Adjustment of strain along [11-20] under uniaxial stress to reach a set volume per atom for Sb (R-3m)

Calculations with PBEsol in GPAW were used to find at which strain along [11-20] under uniaxial stress the volume per atom of Sb (R-3m) came to 29.64 Å³, within 0.01 Å³. Only the settings -1, -0.5, 0, +0.5 and +1 % were open to calculation.

At 0 %, the starting point, the result was 29.56 Å³. +1 % was tried next and gave 29.64 Å³. It had been chosen because the value was too low and because stretching a crystal usually gives it more volume. This was within the tolerance, and the search ended.